The question here is which of the 9 crystals of space group I4/mcm comes to a density of 1.02 g/cm³, to within 0.20 g/cm³. Calculations are done one candidate at a time, with r2SCAN+D3(BJ) in VASP 6.6.1. For reference, the mean atomic mass of every candidate is given below.

```
candidate,mean atomic mass (u)
K3ZnH5,20.86
ScH4NF4,13.90
Ca5Ge3H,46.59
La5Si3,97.35
SrSnO3,50.87
KN3,20.28
KC3,18.78
KP3,33.00
KO3,21.77
```

For crystals of space group I4/mcm, earlier results link a higher mean atomic mass to a higher density in most cases, so candidates were chosen with this in mind.

The search begins with Ca5Ge3H, whose density comes out at 3.29 g/cm³. With the result too high, the next choice is KC3, which has a lower mean atomic mass (18.78 u). The calculation gives 1.11 g/cm³. That matches 1.02 g/cm³ closely enough, so the search stops after two runs.